Which of 16 crystals that contain gallium has a band gap of 2.9 eV, within 0.2 eV? Candidates are calculated one at a time with r2SCAN0 in VASP 6.6.1. Before these calculations, each structure was relaxed with PBE. Known mean atomic mass for all candidates:

```
candidate       structure  mean atomic mass (u)
GaAlSb2              P3m1                    85
Ga4SbP3             P-43m                    62
GaInN2               P3m1                    53
La2AlGaO6             R-3                    47
GaInAs2               R3m                    84
AlGaCu2O4           P-3m1                    36
Ga2PN               P-4m2                    46
AlGaIn2P4            Pmm2                    56
GaP              wurtzite                    50
ScAlGaBiO6             R3                    45
MgScGaO4              R3m                    29
Li3GaMo2As2O14        P-1                    30
GaTlTe2            I4/mcm                   132
ScGa2BN4               Pm                    31
Al2GaSb3               Cm                    81
AlGaS3                 Cc                    39
```

Within crystals that contain gallium, candidates with a higher mean atomic mass have mostly shown a smaller band gap in earlier results, which directs the selection. Run 1: ScAlGaBiO6, giving 5.3 eV. To lower the result, GaInAs2 is tried, with a higher mean atomic mass of 84 u. It gives 1.0 eV. The last two results give a linear estimate of about 67 u for the mean atomic mass, so Ga4SbP3, at 62 u, is next. It gives 2.0 eV. Since the value is too low, the next candidate is La2AlGaO6, whose mean atomic mass is lower (47 u). Result: 7.1 eV. From a straight line through the last two runs, the target lies near a mean atomic mass of 59 u. AlGaIn2P4 (56 u) is nearest among the rest and gives 2.9 eV. The search stops here, since this crystal matches 2.9 eV.